Which of the crystals that contain tin has the wanted effective electron mass

Among 15 crystals that contain tin, we look for one with an effective electron mass of 0.37 mₑ, within 0.02 mₑ. Each candidate is calculated in turn with PBEsol in VASP 6.6.1. The table lists the minimum direct gap of every candidate, taken from earlier calculations.

```
candidate             minimum direct gap (eV)
BaSnPbO4 (Cmc2_1)                       2.828
ZrSnPb2Se6 (Cm)                         0.807
CaSn2O5 (C2/c)                          1.609
Cd2Sn3O8 (C2/m)                         1.149
Cs2Sn2BrCl5 (Cmmm)                      0.480
SnCO4 (P321)                            0.909
Na8Ti3SnO12 (C2)                        2.960
Mg2Sn3O5 (Imm2)                         1.831
Li2WSnO6 (P4/m)                         2.499
SiGeSn2O8 (P2/m)                        1.430
Cs2Sn2BrCl5 (I4/mmm)                    0.400
GeSn2N4 (P2_1/m)                        0.542
CaSn2PbO6 (Fm-3m)                       1.539
Cd4SnS6 (Cc)                            1.068
RbLaSn2O6 (P4/mmm)                      1.794
```

Previous work on crystals that contain tin shows that their minimum direct gaps and effective electron masses mostly increase together, which guides the selection.

First comes Na8Ti3SnO12, whose effective electron mass is 0.99 mₑ. This is too high, so a crystal with a smaller minimum direct gap is next: ZrSnPb2Se6, with 0.807 eV. It gives 0.51 mₑ. Since the value exceeds the target, Cs2Sn2BrCl5 (I4/mmm) follows, with a smaller minimum direct gap of 0.400 eV. It yields 0.10 mₑ. Based on a straight line through the last two values, the target lies at a minimum direct gap of approximately 0.668 eV. The closest candidate not yet calculated is GeSn2N4, at 0.542 eV, and its result is 0.13 mₑ. No crystal meeting the condition was found in four runs. Taken together with the guiding rule, the results narrow the wanted minimum direct gap to the interval between 0.542 eV and 0.807 eV. The untried candidates all lie outside it, so the search ends. The closest value obtained was 0.51 mₑ, for ZrSnPb2Se6.